For Si3Ge4Sn3 (R3m), we want the share of Si replaced by C at which its density equals 5.56 g/cm³ within 0.08 g/cm³. Runs with PBEsol in GPAW 26.7.0 settle this. Calculations were possible only at 0, 16.7, 50, 83.3 and 100 %.

The search begins at 16.7 %, with a result of 4.98 g/cm³. This is too low, but a single point does not show the direction, so we make a second run at 0 %. The result is 4.79 g/cm³. A straight line through the last two runs reaches the target at about 68 %. The nearest available setting is 83.3 %, which gives 5.76 g/cm³. From the last two runs, a linear estimate gives about 66 %. We take the nearest available setting, 50 %, and obtain 5.38 g/cm³. The search ends without a match. The target of 5.56 g/cm³ falls between the results for the neighbouring settings 50 % and 83.3 %, but both miss it by more than the tolerance. Of the two, 50 % comes closest with 5.38 g/cm³, and a straight line between them meets the target at about 66 %.